Target: a change in volume per atom of -1.99 %, within 0.20 %. Candidates: 12 point defects in crystals that contain selenium. Each is calculated in turn with r2SCAN+D3(BJ) in VASP 6.6.1. Earlier calculations give the distance to the site's neighbours of each candidate:

\begin{tabular}{lrrr}
\hline
candidate & crystal structure & defect & mean distance to neighbours (Å) \\
\hline
TiSe2 & CdI2 type & 25\% As & 2.614 \\
TaWTe2Se2 & P3m1 & Sb-doped, cell of 24 atoms & 2.896 \\
ZrSe3 & P2\_1/m & 25\% La & 3.022 \\
ZrHfTi2Se8 & P3m1 & 12.5\% P & 2.473 \\
TaMoSe3S & P3m1 & 8.33\% P & 2.444 \\
TaSn2SeS5 & P3m1 & Br-doped, cell of 36 atoms & 2.831 \\
Sn2SeS3 & P3m1 & 12.5\% Al & 2.524 \\
W2Mo2Se7S & Pm & As-doped, cell of 24 atoms & 2.508 \\
ZrHfSeS3 & P3m1 & Cl-doped, cell of 24 atoms & 2.673 \\
Sb2Te2Se & R3m & Pb-doped, cell of 35 atoms & 3.130 \\
ZrSnSe3S & P3m1 & Al-doped, cell of 24 atoms & 2.584 \\
TiSe5 & Cmcm & 10\% Bi & 2.910 \\
\hline
\end{tabular}

The choice follows a trend seen in earlier results for point defects in crystals that contain selenium. There, a larger distance to the site's neighbours mostly means a larger change in volume per atom.

Starting with Cl-doped ZrHfSeS3 gives a change in volume per atom of -0.32 %.

Too high. Next is a crystal with a smaller distance to the site's neighbours, Sn2SeS3 with 12.5% Al at 2.524 Å. Result: -1.89 %.

This is the one that was looked for, with the target of -1.99 % met.